This memo describes a search for the biaxial strain in the (111) plane at which Ni3Ge (Cu3Au type) has a minimum optical phonon frequency of 155.65 cm⁻¹, within 0.80 cm⁻¹. Each run is a calculation with HSE06 in the unnamed plane-wave code. The available settings are limited to -4.5, -3, -1.5 and 0 %, and no runs are possible between or beyond them.

Starting at 0 %, the calculation gives 157.62 cm⁻¹. The starting setting sat at the edge of what is available, and the value it produced is too high. That leaves only settings on one side. Running -3 % next gives 149.76 cm⁻¹. Because the target lies between the values found at -3 % and 0 %, the setting -1.5 % in between is tried. It gives 155.27 cm⁻¹. With this result inside the tolerance, the search for 155.65 cm⁻¹ is complete after three runs.